## The biaxial strain in the (0001) plane at which Ti2SnC (P6_3/mmc) reaches a target volume per atom

To find where the volume per atom of Ti2SnC (P6_3/mmc) equals 14.9 Å³ within 0.1 Å³, we vary the biaxial strain in the (0001) plane and calculate each setting with PBEsol in the unnamed plane-wave code. We compute this quantity only at -0.8, 0, +0.8 and +1.6 %.

We start at 0 % and obtain 14.5 Å³. With the current value too low, we turn to +0.8 %, because stretching a crystal usually gives it more volume. This run yields 14.7 Å³. The straight line through the two most recent points crosses the target at roughly +1.60 %. Running at +1.6 %, as close as the settings allow, gives 14.9 Å³. This result lies within the tolerance, and the search ends.